Exercise: at which biaxial strain in the (001) plane does the minimum direct gap of ZrHfTiGeO8 (I-4) reach 3.43 eV, within 0.01 eV? We answer this with calculations using PBEsol in Quantum ESPRESSO 7.5. The runs can be done at 0, +0.8, +1.6 and +2.4 %. No other settings are possible.

The first run is at 0 %. It gives 3.50 eV. Since the first run sits at the end of the range and gives a value that is too high, only one direction is open. We try +1.6 %. This gives 3.32 eV. The last two runs define a straight line. On it, the target lies at roughly +0.62 %. The closest setting we can use is +0.8 %, which gives 3.43 eV. This is within the tolerance, so the search ends.